One of 14 crystals of three elements is to be found whose volume per atom is 11.3 Å³, to within 0.5 Å³. LDA calculations in VASP 6.6.1 treat one candidate at a time.

Known beforehand is the mean atomic mass of every candidate:

| candidate | structure | mean atomic mass (u) |
|---|---|---|
| CoAg5Sn2 | Pmm2 | 104.5 |
| AlNi2Sb | Pmn2_1 | 66.5 |
| In3As2P | Imm2 | 87.5 |
| Al3P3N8 | P-6 | 20.4 |
| HfRhBi | half-Heusler | 163.5 |
| Co5CuSn6 | P-3m1 | 89.2 |
| VOF | R-3m | 28.6 |
| NbSn3S8 | P-3m1 | 58.8 |
| B2SeC | I-42d | 28.2 |
| LiNbO3 | R-3 | 29.6 |
| Co2NiSi2 | P3m1 | 46.5 |
| ScAl3N4 | P3m1 | 22.7 |
| AuPdSb | P4/nmm | 141.7 |
| YHfN2 | R-3m | 73.9 |

The choice uses a trend from earlier results for crystals of three elements: where the mean atomic mass is higher, the volume per atom is mostly larger. Co5CuSn6 is calculated first and gives 16.3 Å³. The value exceeds the target, so the choice moves to a lower mean atomic mass. Co2NiSi2 (46.5 u) gives 11.3 Å³. With this result the target 11.3 Å³ is met, and this crystal is the answer.